### Search among crystals that contain oxygen for a given mean nearest-neighbour distance

Target: a mean nearest-neighbour distance of 1.892 Å, within 0.020 Å, among 17 crystals that contain oxygen. Each candidate is calculated separately with PET-OMAD-S+D3(BJ) in UPET. Known mean atomic mass of the candidates:

```
candidate	mean atomic mass (u)
Zr3N2O3 (Cmc2_1)	43.71
NaAgO (I4/mmm)	48.95
PNO (Cc)	20.33
HfSnO4 (P2_1/m)	60.20
TeO3 (C2/m)	43.90
ZrSiO4 (I4_1/a)	30.55
ZrTiO4 (Cmmm)	33.85
BaAlBO3F2 (P-62c)	32.64
SiO2 (rutile)	20.03
La2MgTiO6 (P2_1/c)	44.60
InGaZnO4 (R3m)	44.85
LuVO4 (I4_1/amd)	48.32
In2O3 (R-3c)	55.53
LaAlO3 (Imma)	42.78
ZnGeO3 (R-3)	37.20
BaSnO3 (cubic perovskite)	60.81
BiVO4 (I4_1/amd)	53.99
```

For crystals that contain oxygen, earlier results indicate that the mean nearest-neighbour distance is mostly larger when the mean atomic mass is higher. This is used to select candidates.

PNO is taken first. Result: 1.581 Å.

Below target, so the next choice is LaAlO3, with a higher mean atomic mass of 42.78 u. It yields 2.013 Å.

A straight line through the previous two results gives a mean atomic mass of about 36.49 u for the target. Next is ZnGeO3 (37.20 u), the nearest remaining, with 1.894 Å.

With a deviation from 1.892 Å inside the tolerance, this crystal is the one sought.